The question is at which strain along [11-20] under uniaxial stress the uniaxial stress of WMoS4 (P-6m2) reaches 2.04 GPa, within 0.50 GPa. I answered it with PET-OMAD-S+D3(BJ) calculations in UPET. For this I'm restricted to runs at -2, -1, +1 and +2 %.

First I tried +2 %. That gives 4.48 GPa. The current value is too high. I went to -1 % because more stretching needs more tensile stress, and that run returned -2.35 GPa. A straight line through the last two runs reaches the target at about +0.9 %. The nearest setting I can use is +1 %, which gives 2.29 GPa. That falls inside the tolerance, and the search took three runs in total.